At which biaxial strain in the (001) plane does the volume per atom of CsLiSnN2 (P-4m2) come to 19.960 Å³, within 0.020 Å³? This is answered with calculations in UPET, using PET-OMat-S. Calculations are available only at -0.5, 0, +0.5 and +1 %.

At -0.5 %, the first run gives 19.673 Å³.

The current value is too low. From physics, stretching a crystal usually gives it more volume. The search therefore moves to 0 %. This run gives 19.816 Å³.

A straight line through the two latest runs suggests about +0.50 %. The run is made at +0.5 %, the closest available setting. It gives 19.958 Å³.

That meets the target of 19.960 Å³. No further runs are needed.